Search over strain along [110] under uniaxial stress for a given transverse strain of Ba3SrTe4 (Pm-3m)

For Ba3SrTe4 (Pm-3m), we look for the strain along [110] under uniaxial stress at which the transverse strain equals 0.65 % within a tolerance of 0.07 %. The answer is found by running LDA calculations in SIESTA 5.4.2 at several settings. The settings available for runs are -2, -1, +1 and +2 %, and each run uses exactly one of them.

The first run, at +1 %, gives −0.33 %.

The value so far was too low, and since a crystal that is stretched in one direction usually shrinks across it, the search moved to −2 %, which gave 0.65 %. As this lies within the tolerance of the target, the search ended at this point.